## What biaxial strain in the (001) plane gives Sn (diamond) the in-plane stress we want?

We want the biaxial strain in the (001) plane at which Sn (diamond) has an in-plane stress of 0.87 GPa, to within 0.20 GPa, and we find it with PBEsol calculations in VASP. The choice is limited to the settings that can actually be calculated, namely -3, -1.5, +1.5 and +3 %.

We start at -1.5 % and get -0.92 GPa. Physics gives a clear hint here, since more stretching needs more tensile stress. As the value so far is too low, the next step is +3 %, which yields 1.61 GPa. Drawing a straight line through the last two results puts the target near +1.7 %. We take +1.5 %, the closest setting on offer, and get 0.83 GPa. This is close enough to the target of 0.87 GPa, and the search stops.